Biaxial strain in the (110) plane required for a target strain normal to the plane in LaSbTe (P4/nmm)

At which biaxial strain in the (110) plane does LaSbTe (P4/nmm) have a strain normal to the plane of -0.32 %, within 0.06 %? This is determined with PET-OMat-S calculations in UPET 0.3.1. Permitted settings for the runs are -1.6, -0.8, +0.8 and +1.6 %. Intermediate values are not available.

Run 1 is at +1.6 %: -0.62 %.

A crystal that is stretched in a plane usually gets thinner across it. As the value is too low, +0.8 % is the next setting to try. It gives -0.31 %.

This is close enough to -0.32 %. The search is complete.